Calculations with LDA+SOC, run in GPAW, were used to find the number of layers that brings the band gap of MoTe2 (P6_3/mmc) to 0.74 eV, allowing a deviation of 0.01 eV. The crystal structures used here had been relaxed beforehand with rev-vdW-DF2. Calculations for this entry are available only at 1, 2, 3 and 4 layers.

At 2 layers, the starting point, the calculation yields 0.89 eV.

This is too high, and since a single run does not show which way to go, a second one is made at 4 layers, giving 0.74 eV.

The target of 0.74 eV is met at 4 layers, where the value is 0.74 eV, after two runs in total.